Search over biaxial strain in the (0001) plane for a target volume per atom of AlBP2 (P3m1)

Target: volume per atom of AlBP2 (P3m1) equal to 15.9 Å³ (tolerance 0.1 Å³). Varied: biaxial strain in the (0001) plane. Method: r2SCAN, VASP. No runs are provided outside the set -2, -1, 0, +1 and +2 %.

Starting value: 15.4 Å³ at −2 %. The current value is too low. Since stretching a crystal usually gives it more volume, the next setting is 0 %, which gives 15.9 Å³. That lies within the tolerance, so no further runs are made.